**Lead-doped crystals: looking for a given change in volume per atom**

We are looking for a crystal among 12 lead-doped crystals whose change in volume per atom is 4.13 %, give or take 0.20 %. Each candidate is calculated separately with PBEsol in VASP 6.6.1.

From earlier calculations we already know the distance to the site's neighbours of every candidate. The values are collected here:

| candidate | crystal structure | defect | mean distance to neighbours (Å) |
|---|---|---|---|
| NiPtSiGe | Pmn2_1 | Pb-doped, cell of 32 atoms | 2.80 |
| ZrN | rock salt | Pb-doped, cell of 32 atoms | 2.41 |
| Al2InAsP2 | P3m1 | Pb-doped, cell of 24 atoms | 2.67 |
| NbFeSb | half-Heusler | Pb-doped, cell of 24 atoms | 2.61 |
| Mo | bcc | Pb-doped, cell of 32 atoms | 2.82 |
| Sr2TaAlO6 | C2/m | Pb-doped, cell of 40 atoms | 2.18 |
| In3Ni2 | P-3m1 | Pb-doped, cell of 30 atoms | 2.94 |
| AlGa3SbAs3 | Amm2 | Pb-doped, cell of 32 atoms | 2.78 |
| Sr2GaSbO6 | P4/mbm | Pb-doped, cell of 40 atoms | 2.14 |
| AlIn2As3 | Imm2 | Pb-doped, cell of 30 atoms | 2.75 |
| Ti3Sb | Pm-3n | Pb-doped, cell of 32 atoms | 2.93 |
| HfTiN2 | P4/mmm | Pb-doped, cell of 32 atoms | 2.39 |

Within lead-doped crystals, earlier results link the two properties. Crystals with a larger distance to the site's neighbours mostly have a smaller change in volume per atom, and we pick the next candidate with this in mind. For Pb-doped Ti3Sb, the first crystal we try, the result is 0.57 %. Too low. We pick Pb-doped ZrN, whose distance to the site's neighbours is smaller at 2.41 Å, and obtain 2.59 %. To bring the result up, we choose Pb-doped Sr2TaAlO6, whose distance to the site's neighbours of 2.18 Å is smaller. Its result is 5.72 %. From a straight line through the last two results, the target should sit at a distance to the site's neighbours of about 2.30 Å. Pb-doped HfTiN2, with 2.39 Å, is the nearest remaining candidate and gives 4.04 %. This is the crystal we were looking for, so the search stops here.